Among 16 crystals of four elements, one with a Young's modulus of 147.9 GPa, within 8.0 GPa, is sought. The Young's modulus is obtained with SevenNet-0+D3(BJ) in SevenNet, one candidate per run.

Earlier calculations provide the volume per atom of all candidates. They are collected in the table below.

| candidate | structure | volume per atom (Å³) |
|---|---|---|
| YScGaN3 | P3m1 | 11.75 |
| Zn2Cd2SeS3 | R3m | 22.97 |
| HfSn3SeS7 | P3m1 | 22.42 |
| LaTaSi2O8 | I-4m2 | 11.86 |
| Ga4GeSb2Te | Fmm2 | 27.80 |
| Zn2SiSnO6 | R3 | 10.38 |
| Al2Ga3InN6 | P31m | 11.69 |
| ScGaCu2O4 | C2/m | 11.97 |
| WSiGe2O8 | C2/m | 9.78 |
| Al2Ga2SbAs3 | R3m | 24.28 |
| LiTa2AuO6 | R3 | 11.70 |
| Cs3Na3Br2O2 | Fmmm | 28.73 |
| Na3AlSiSe | Ima2 | 23.99 |
| KScSn2O6 | Amm2 | 13.48 |
| AlInCu2O4 | P-3m1 | 11.83 |
| Sc2SiGeO7 | C2/m | 12.12 |

The candidates are crystals of four elements. For such crystals of four elements, earlier results link a larger volume per atom with a lower Young's modulus in most cases. The choice relies on this link. For the first candidate, HfSn3SeS7, the Young's modulus comes out as 46.8 GPa. Below target. Next is Sc2SiGeO7, chosen for its smaller volume per atom (12.12 Å³), with the result 149.2 GPa. With this result the target of 147.9 GPa is met, and the search stops after two runs.